Of 8 crystals of space group Pm that contain sulfur, one is sought whose band gap comes to 0.48 eV, within 0.02 eV. Each candidate is calculated in turn with PBEsol in Quantum ESPRESSO. Structural relaxation preceded these calculations and used PBE+D3(BJ). For each candidate, the mean atomic mass is already available:

```
candidate    mean atomic mass (u)
Li2H2SO                        11
Mo4Se3S5                       65
Pt4Te2Se3S3                   114
Mo4TeSe2S5                     69
PdPtTe2SeS                    111
Mo4Te2Se3S3                    81
PdPtTe2S2                     103
Mo4Te2SeS5                     73
```

The search is guided by a trend seen in earlier results for crystals of space group Pm that contain sulfur: where the mean atomic mass is higher, the band gap is mostly smaller.

1. The search starts with Pt4Te2Se3S3, which gives 0.00 eV.
2. The value is too low. With a lower mean atomic mass of 103 u, PdPtTe2S2 is next and gives 0.00 eV.
3. Too low, so the search moves to a lower mean atomic mass. The choice is Mo4Te2Se3S3, with 81 u, which gives 0.49 eV.

This crystal meets the target of 0.48 eV within the tolerance and is the one that was looked for.